Search among crystals that contain iron for a given density

This memo covers a search through 11 crystals that contain iron for a density of 7.141 g/cm³, with a tolerance of 0.200 g/cm³. I run PBE calculations in VASP on one candidate at a time. The mean atomic mass is already known for every candidate and is listed below.

```
candidate,structure,mean atomic mass (u)
MnFeCoNi,Amm2,57.10
Fe3Ni2AgPt6,C2/m,130.27
HfFe6Si6,P6/mmm,52.47
FePd3,C2/m,93.78
ScFeAu2O4,P-3m1,69.84
FePtSe2,P-3m1,102.22
TiFe2PbO6,R3,46.28
Fe3Se2S,P-6m2,59.59
TaMnFe4,P-6m2,76.54
FeCo2NiB4,Pm,34.46
Fe4P,P-43m,50.87
```

Earlier results for crystals that contain iron show that those with a higher mean atomic mass mostly have a higher density. I used this to guide the choice.

I began with TiFe2PbO6. Its density comes out as 6.560 g/cm³. That is too low, so the next candidate should have a higher mean atomic mass. I chose HfFe6Si6, whose mean atomic mass is 52.47 u. It gives 7.104 g/cm³. That matches the target of 7.141 g/cm³, and the search ends after two runs.